The question was at which pressure the volume per atom of Al2GaB3N6 (Amm2) reached 10.760 Å³, within 0.050 Å³. We answered it with PBE+D3(BJ) calculations in VASP. Runs were possible only at 0, 1, 2, 3 and 4 GPa.

We started at 1 GPa. The result was 11.036 Å³. We had a value that was too high. The physics was clear: pressure lowers the volume per atom. So 3 GPa came next. Its result was 10.550 Å³. A straight line through the last two runs reached the target at about 2.1 GPa. The nearest available setting was 2 GPa. It gave 10.771 Å³. The result was close enough to the target of 10.760 Å³. The search ended after three runs.